Setting the mean nearest-neighbour distance of YAl2InN4 (P-42m) by adjustment of biaxial strain in the (110) plane

Calculations with PET-OMAD-S in UPET are used to find the biaxial strain in the (110) plane that brings the mean nearest-neighbour distance of YAl2InN4 (P-42m) to 2.004 Å within 0.001 Å. Calculations are available only at the following settings: 0, +0.5, +1 and +1.5 %.

The starting point is 0 %. The result there is 1.998 Å. At this stage the result is too low. It is known that stretching a crystal usually moves its atoms apart. The search therefore moves to +0.5 %, where the value is 2.001 Å.

A straight line through the last two runs reaches the target at about +1.00 %. The nearest available setting is +1 %, which gives 2.004 Å. The result agrees with the target of 2.004 Å within the tolerance, so no further runs are needed.